## Search among crystals that contain scandium for a wanted effective hole mass

Among 10 crystals that contain scandium, we looked for a crystal with an effective hole mass of 2.08 mₑ, within 0.06 mₑ. Each candidate was calculated separately with r2SCAN in the unnamed code. Earlier calculations had given the band gap for every candidate. The values were as follows.

| candidate | band gap (eV) |
|---|---|
| Sc4Al2GaInN8 (P2/m) | 1.296 |
| ScCoO3 (R-3c) | 1.099 |
| Y3Sc4N7 (C2/m) | 0.447 |
| YSc3AlGaN6 (C2) | 1.377 |
| Sc2TaNbO8 (Cmmm) | 2.721 |
| YSc2Ga2N5 (R-3m) | 1.360 |
| YSc4N5 (R-3m) | 0.324 |
| YScAlN3 (Imm2) | 0.960 |
| LaSc2S4Br (P4/mmm) | 0.980 |
| ScAl2In3N6 (P31m) | 1.707 |

The choice of the next candidate followed earlier results for crystals that contain scandium, in which a larger band gap was mostly accompanied by a larger effective hole mass. The calculation for the first candidate, YSc2Ga2N5, gave 0.66 mₑ. The value fell short of the target, so the search turned to a crystal with a larger band gap, Sc2TaNbO8 at 2.721 eV. The result was 2.06 mₑ. This was the crystal we had been looking for, and the search ended there.